# Matching a target maximum zone-centre phonon frequency without LO shift across crystals of space group P3m1

We search 13 crystals of space group P3m1 for a maximum zone-centre phonon frequency without LO shift of 1098.0 cm⁻¹ within 30.0 cm⁻¹, calculating each candidate separately with SevenNet-l3i5 in SevenNet 0.13.0. We already know the mean atomic mass of every candidate, as the following table shows.

```
candidate,mean atomic mass (u)
Ti3Nb3Al2C4,44
AgSbTeSe,109
SiGeSn4O8,50
Co3Ni2Pd5,83
HfTiVN3,53
Al3As2P,44
Zn2CdHg3S6,86
In3AsPN,77
AlIn2As3,80
TiNi3PtSi,75
Mn4Hg2TeSe5,95
InBN2,38
TaWC,126
```

Among crystals of space group P3m1, a higher mean atomic mass mostly goes with a lower maximum zone-centre phonon frequency without LO shift, according to earlier results. The search uses this to pick candidates. The first candidate is Mn4Hg2TeSe5, with a maximum zone-centre phonon frequency without LO shift of 183.9 cm⁻¹. That is too low, so the next candidate has a lower mean atomic mass: InBN2, at 38 u. It gives 1098.1 cm⁻¹. This crystal reaches the target of 1098.0 cm⁻¹ within the tolerance, and the search stops.